Let's find the share of Ba replaced by Sr at which the formation energy of Ba3Si6N2O12 (P-3) hits −2.9456 eV/atom, within 0.0020 eV/atom. We use VASP with r2SCAN for each run. The list of possible settings is short: 0, 33.3, 66.7 and 100 %. Nothing outside that list can be run.

At 33.3 %, our first calculation comes out at −2.9573 eV/atom. The result is too low, and we need a second point to know which way to move. At 100 % we get −2.9382 eV/atom.

A straight line through the last two runs reaches the target at about 74 %. The nearest setting we can use is 66.7 %, and it gives −2.9459 eV/atom. Close enough, so no further runs are needed.

Laid out in order, the runs look like this.

```json
[
  {"share replaced (%)": 33.3, "formation energy (eV/atom)": -2.9573},
  {"share replaced (%)": 100, "formation energy (eV/atom)": -2.9382},
  {"share replaced (%)": 66.7, "formation energy (eV/atom)": -2.9459}
]
```